Here's the question: at which biaxial strain in the (100) plane does the volume per atom of LiInO2 (I4_1/amd) reach 11.678 Å³, to within 0.020 Å³? We answer it with PET-OMat-S calculations in UPET. Before guessing, remember that the setting can only be 0, +1.2, +2.4 and +3.6 %, because those are the runs we are able to do.

Starting with 0 %, the result is 11.358 Å³. Here is the reasoning. The value is too low, and stretching a crystal usually gives it more volume. Following that, we pick +1.2 % and get 11.514 Å³. Put a straight line through the last two results and it crosses the target around +2.5 %. The closest setting on offer is +2.4 %, which gives 11.675 Å³. Here the result is inside the tolerance, and the search is done after three runs.